# Mean nearest-neighbour distance across crystals of space group P2/m that contain platinum: finding a suitable candidate

The task is to find which of 13 crystals of space group P2/m that contain platinum has a mean nearest-neighbour distance of 2.59 Å, within 0.03 Å. The mean nearest-neighbour distance is computed with MACE-MPA-0 in MACE 0.3.16, one candidate at a time. The table below gives the known mean atomic mass of each candidate.

\begin{tabular}{lr}
\hline
candidate & mean atomic mass (u) \\
\hline
HfPtP2Cl2 & 84.40 \\
ZrPtP2Cl2 & 69.86 \\
FeNi2Pt & 92.08 \\
AgAu2Pt & 174.22 \\
Al8Cd2NiPt & 57.87 \\
Co4PdPt2Rh & 104.40 \\
Co4PdPt2Ir & 115.57 \\
Co2NiPtO4 & 54.45 \\
ZnCoPt2O4 & 72.31 \\
NiAu2Pt & 161.93 \\
TiPtP2Cl2 & 62.63 \\
MnFePd3Pt3 & 126.91 \\
Co4CuPdPt2 & 99.48 \\
\hline
\end{tabular}

In earlier results for crystals of space group P2/m that contain platinum, candidates with a higher mean atomic mass mostly showed a larger mean nearest-neighbour distance. That trend guides the selection here.

Run 1: AgAu2Pt, giving 2.86 Å. Since the value is too high, the next choice is MnFePd3Pt3, whose mean atomic mass of 126.91 u is lower. It yields 2.76 Å. Too high. We move to a crystal with a lower mean atomic mass, namely Co4PdPt2Rh (104.40 u), which gives 2.64 Å. A straight line through the last two results suggests a mean atomic mass near 95.02 u. FeNi2Pt, at 92.08 u, is the nearest remaining candidate and yields 2.51 Å. The last two results, joined by a straight line, indicate a mean atomic mass of about 99.66 u. The next candidate is therefore Co4CuPdPt2, whose mean atomic mass of 99.48 u is closest, and the calculation gives 2.61 Å. This crystal falls within the tolerance of the target, so the search ends with it.